Our task is to find the thickness of a film with (100) faces at which ZrTiO4 (Pmma) has a mean nearest-neighbour distance of 1.954 Å, within 0.002 Å. Calculations with SevenNet-l3i5+D3(BJ), run in SevenNet 0.13.0, will answer it. The choice is restricted to 3.9, 5.8, 7.8 and 9.7 Å, since these are the only settings at which a run can be made.

At 7.8 Å, the starting point, the result is 1.937 Å. This is too low, and a single run does not tell us which way to go. A second run at 3.9 Å gives 1.911 Å.

The last step went the wrong way, so we turn to 9.7 Å, on the other side. This gives 1.955 Å. The search is finished, since this value is close enough to 1.954 Å. It took three runs.